Sought: the share of Si replaced by C at which Si3GeSn2N8 (Pm) has a lattice parameter a of 8.08 Å, within 0.02 Å. Calculated with PBE in Quantum ESPRESSO 7.5. Calculations can be run at 0, 33.3, 66.7 and 100 % only.

The first run, at 66.7 %, gives 7.85 Å. The result lies below the target, and a single run gives no direction. The run at 0 % gives 8.07 Å. This meets the target within the tolerance. The search ends after two runs.